For Al3GaO6 (R3), we searched for the biaxial strain in the (0001) plane that brings the band gap to 5.041 eV, allowing a deviation of 0.050 eV, using r2SCAN as implemented in VASP. All structures were taken from an earlier relaxation with PBE. Runs are available at -2.4, -1.2, 0, +1.2 and +2.4 % and at no other settings.

At −1.2 %, the starting point, the result is 5.527 eV.

This is too high, and a single run does not tell us which way to go, so we made a second run at +1.2 %. It gives 5.048 eV.

At +1.2 % we obtain 5.048 eV, close enough to 5.041 eV, and the search ends after two runs.